Effect of pressure on the lattice parameter c of AlBN2 (P-6m2)

The aim is the pressure giving AlBN2 (P-6m2) a lattice parameter c of 6.3972 Å, within 0.0400 Å, found by rVV10 calculations in Quantum ESPRESSO. The runs are restricted to 0, 2, 4 and 6 GPa.

Run one, at 0 GPa, gives 7.0058 Å.

With the current value too high, the search moves to 4 GPa, because pressure usually shortens the lattice parameters. This setting gives 6.3937 Å.

This is within the tolerance of the target, and the search ends.

The exact target of 6.3972 Å corresponds, by interpolation, to about 3.98 GPa.